## Searching crystals that contain cobalt for a target density

Among 8 crystals that contain cobalt, we look for one whose density equals 6.551 g/cm³ to within 0.100 g/cm³. The density is calculated with LDA in CP2K 2026.2, one candidate after another.

The table below lists the mean atomic mass of every candidate, which is known in advance.

| candidate | structure | mean atomic mass (u) |
|---|---|---|
| Co2NiGe6 | P-3m1 | 68.0 |
| FeCo | WC type | 57.4 |
| Co2Ni2Si3Ge | Pm | 49.0 |
| ZrCo2Si2 | I4/mmm | 53.1 |
| CoSi | rock salt | 43.5 |
| MnGaCo2 | Heusler | 60.6 |
| Al7CoCu4 | Cmm2 | 41.8 |
| Co2Ni2SiGe | P3m1 | 56.0 |

Our choice is guided by earlier results for crystals that contain cobalt, in which a higher mean atomic mass mostly went along with a higher density.

1. We start with FeCo, whose density comes out as 9.895 g/cm³.
2. Since the result is too high, Al7CoCu4 comes next. Its mean atomic mass of 41.8 u is lower. The calculation gives 5.181 g/cm³.
3. If we draw a straight line through the last two results, the target falls at a mean atomic mass of roughly 46.3 u. The closest remaining candidate is Co2Ni2Si3Ge, at 49.0 u, which yields 7.027 g/cm³.
4. By a linear estimate from the last two results, the target should lie at a mean atomic mass of about 47.1 u. The candidate left that comes nearest is CoSi, with 43.5 u, and its result is 6.039 g/cm³.

At this point the search can go no further. The rule we have followed, together with what the calculations have shown, puts the mean atomic mass of the wanted crystal somewhere between 43.5 u and 49.0 u, yet none of the remaining candidates lies there. Of everything computed in the four runs, the value for Co2Ni2Si3Ge came closest, at 7.027 g/cm³.